Question: which of 10 crystals that contain selenium has a volume per atom of 19.1 Å³, within 0.3 Å³? The volume per atom is calculated with PBE in VASP, one candidate at a time.

Known mean atomic mass for each candidate:

| candidate | structure | mean atomic mass (u) |
|---|---|---|
| SbSe3 | Cu3Au type | 90 |
| ScInTeSe | Immm | 92 |
| Ge4Se3 | P-43m | 75 |
| GeSn2Se3 | Immm | 91 |
| GaBiSe4 | P6/mmm | 99 |
| GaSeF | F222 | 56 |
| CdSe4 | I4/mmm | 86 |
| Rb4BaSe3 | I4/mcm | 90 |
| Se3S2 | P6/mmm | 60 |
| Nb2PdSe4 | Pmma | 87 |

For crystals that contain selenium, mean atomic mass and volume per atom mostly rise together: a higher mean atomic mass, a larger volume per atom. This guides which candidate comes next.

Run 1 is GeSn2Se3. Its volume per atom comes out as 26.1 Å³. The result is above the target. Se3S2 has a lower mean atomic mass (60 u) and is tried next. It gives 21.3 Å³. This is too high. The next candidate is GaSeF, whose mean atomic mass is lower, at 56 u. It gives 19.1 Å³. This is the crystal searched for. The search ends.